The search covers 9 boron-doped crystals and looks for a maximum gap near the Fermi level of 1.3 eV ± 0.1 eV. Each candidate gets its own r2SCAN calculation in the unnamed code. The distance to the site's neighbours of each candidate is known from earlier calculations and appears below.

```
candidate   crystal structure                     defect  mean distance to neighbours (Å)
Y2Si2O7                  C2/m  B-doped, cell of 33 atoms                           1.4881
ZnGeN2                 Pna2_1  B-doped, cell of 32 atoms                           1.6239
MgZnSiO4                 Imma  B-doped, cell of 56 atoms                           1.8534
MgZnCd2S4                P3m1  B-doped, cell of 32 atoms                           1.9714
ZnBeTe2                 I-42d  B-doped, cell of 32 atoms                           2.4458
Mg3Zn2O5                 Immm  B-doped, cell of 50 atoms                           1.8795
Cu2ZnSnSe4                I-4  B-doped, cell of 32 atoms                           2.1272
In2Ge2O7                Fd-3m  B-doped, cell of 44 atoms                           2.1152
GaAlSb2                 I-42d  B-doped, cell of 40 atoms                           2.3592
```

Earlier results for boron-doped crystals show a trend: as the distance to the site's neighbours grows, the maximum gap near the Fermi level mostly falls. This trend steers the choice of the next candidate.

The first calculation treats B-doped Y2Si2O7 and yields 4.3 eV. The result exceeds the target. We move to a larger distance to the site's neighbours and pick B-doped Cu2ZnSnSe4 (2.1272 Å), which gives 0.3 eV. A linear estimate points to a distance to the site's neighbours of roughly 1.9674 Å. The closest remaining candidate is B-doped MgZnCd2S4, with 1.9714 Å. It yields 2.1 eV. The linear estimate from the last two results is a distance to the site's neighbours of about 2.0406 Å. The nearest remaining candidate is B-doped In2Ge2O7, at 2.1152 Å, which gives 1.3 eV. This crystal meets the target of 1.3 eV. The search ends after four runs.